Target: a minimum optical phonon frequency of 95.6 cm⁻¹, within 5.0 cm⁻¹. Candidates: 9 crystals of space group Pnnm. Method: r2SCAN in VASP, one crystal per run. The table below lists the volume per atom of each candidate, taken from earlier calculations.

```json
[
  {"candidate": "MgCl2", "volume per atom (Å³)": 21.487},
  {"candidate": "RuP2", "volume per atom (Å³)": 14.553},
  {"candidate": "PtO2", "volume per atom (Å³)": 10.795},
  {"candidate": "SrCl2", "volume per atom (Å³)": 32.787},
  {"candidate": "RuAs2", "volume per atom (Å³)": 16.878},
  {"candidate": "CaBr2", "volume per atom (Å³)": 33.087},
  {"candidate": "NiSb2", "volume per atom (Å³)": 21.108},
  {"candidate": "RuSb2", "volume per atom (Å³)": 21.499},
  {"candidate": "FeTe2", "volume per atom (Å³)": 21.144}
]
```

Earlier results for crystals of space group Pnnm show that those with a larger volume per atom mostly have a lower minimum optical phonon frequency. We use this to guide the choice of the next candidate. Starting with RuAs2, we obtain 134.0 cm⁻¹. Since the value is too high, the next choice is RuSb2, whose volume per atom of 21.499 Å³ is larger. It yields 93.5 cm⁻¹. This crystal meets the target of 95.6 cm⁻¹ within the tolerance, so it is the one we were looking for, found after two runs.